The aim was to find which of 12 crystals of three elements had a minimum direct gap of 2.948 eV, within 0.080 eV. The minimum direct gap was calculated for one candidate at a time with PBE in VASP 6.6.1.

The table below records the formation energy of each candidate, taken from earlier calculations.

```
candidate	formation energy (eV/atom)
Sc3V3N8 (P-6)	-1.04
InAu7O4 (C2/m)	-0.04
GaInO3 (Pnma)	-1.64
YGa3O6 (R3)	-2.21
MoP2O8 (Pnnm)	-1.94
TaBiSe4 (C2/c)	-0.48
CsKCl2 (Cmcm)	-1.94
TaNbO5 (Pmc2_1)	-2.73
Na3PSe3 (P2_13)	-0.79
Ge5SnN8 (R-3m)	0.15
CsPbF3 (cubic perovskite)	-2.53
Hf3Si3N8 (Imm2)	-1.06
```

Earlier data on crystals of three elements linked a higher formation energy with a smaller minimum direct gap in most cases. This relation, limited to crystals of three elements, directed the search.

The search began with InAu7O4, which gave 0.640 eV. Below target, so the search moved to a lower formation energy: MoP2O8 (-1.94 eV/atom) gave 1.160 eV. Too low. A lower formation energy was sought, and CsPbF3, at -2.53 eV/atom, gave 2.948 eV. With this result inside the tolerance, the crystal was identified and no further candidates were examined. The search used three runs.